Finding a crystal with a given longitudinal speed of sound among crystals that contain rhenium

Calculations with PET-OMAD-S in UPET 0.3.1 are used to search 14 crystals that contain rhenium. The target is a longitudinal speed of sound of 5.39 km/s, with a tolerance of 0.10 km/s. One candidate is calculated at a time.

Below, the candidates appear with their known mean atomic mass.

```
candidate,structure,mean atomic mass (u)
GaRe3,Pm-3n,157.09
ZrHfV2Re2,Pmma,124.00
ReW2O9,P-3m1,58.16
CrRe2MoO12,I4/mmm,44.52
Ti4FeRe3,Im-3m,100.74
VAlRe2,F-43m,112.59
ReSi,P2_13,107.15
NbReSi4,C2/m,65.24
Re2Si,I4/mmm,133.50
TaNbRe2Si8,P-1,72.58
ReB2,P6_3/mmc,69.28
TiRe,CsCl type,117.04
CuRe,P4/mmm,124.88
Re2SiGe,P2_1,118.28
```

The choice is guided by a trend. For crystals that contain rhenium, those with a higher mean atomic mass mostly show a lower longitudinal speed of sound.

First, CuRe is calculated. Its longitudinal speed of sound is 4.64 km/s. The value is too low. A lower mean atomic mass is called for, so ReSi comes next (107.15 u). The result is 5.31 km/s. This crystal meets the requirement, and the search ends.